Identifying a crystal with the target band gap among crystals of three elements

Candidates from 9 crystals of three elements are calculated one by one with GLLB-SC in GPAW until one has a band gap of 7.8 eV within 0.2 eV. Prior to these calculations, the structures were relaxed with PBEsol.

For all candidates, the mean atomic mass is known beforehand and listed below.

| candidate | structure | mean atomic mass (u) |
|---|---|---|
| Mg3Te2S | I-4m2 | 60.03 |
| NaInSe2 | R-3m | 73.94 |
| CaPbF4 | P2_1/m | 53.88 |
| Si5SnC6 | P3m1 | 27.60 |
| Zn4Te3S | P-43m | 84.55 |
| SrHfO3 | R3m | 62.82 |
| Si3GeSn2 | Imm2 | 65.72 |
| Li4ZrO4 | Cmcm | 20.33 |
| ZnCd3Se4 | P-43m | 89.81 |

Previous results for crystals of three elements link a higher mean atomic mass mostly to a smaller band gap, and the choice is based on this. ZnCd3Se4 comes first and gives 1.6 eV. The value falls short of the target, so Si5SnC6, with a lower mean atomic mass of 27.60 u, comes next and gives 1.6 eV. Too low. The next candidate has a lower mean atomic mass: Li4ZrO4, at 20.33 u, gives 7.9 eV. This is the crystal sought, and the search ends.